The task is to find, among 12 crystals of space group Cm, one with a minimum direct gap of 1.625 eV, give or take 0.070 eV. Each candidate is calculated in turn with PBE in Quantum ESPRESSO.

The following table shows the mean nearest-neighbour distance of each candidate. These values come from earlier calculations.

| candidate | mean nearest-neighbour distance (Å) |
|---|---|
| ScInN2 | 2.13 |
| AlB5P6 | 2.00 |
| ZrSnPb2O6 | 2.13 |
| GeSn3O8 | 1.95 |
| Al4GaInN6 | 1.92 |
| Al2InSbAs2 | 2.54 |
| Ga4As3P | 2.44 |
| Li2AsPS6 | 2.18 |
| LiAgN2O4 | 1.48 |
| Zn2CdSe2S | 2.44 |
| YSc2Al2N5 | 2.11 |
| Y2Sc3GaN6 | 2.22 |

In earlier results for crystals of space group Cm, those with a larger mean nearest-neighbour distance mostly had a smaller minimum direct gap. This rule shapes which candidate comes next.

Starting with Ga4As3P, we get 0.460 eV. The result falls short. We turn to a crystal with a smaller mean nearest-neighbour distance: GeSn3O8, at 1.95 Å. Its result is 0.953 eV. This is below the target. A candidate with a smaller mean nearest-neighbour distance should help, and LiAgN2O4 has one, at 1.48 Å. Its result is 1.596 eV. That makes this crystal the answer. It took three runs to find it.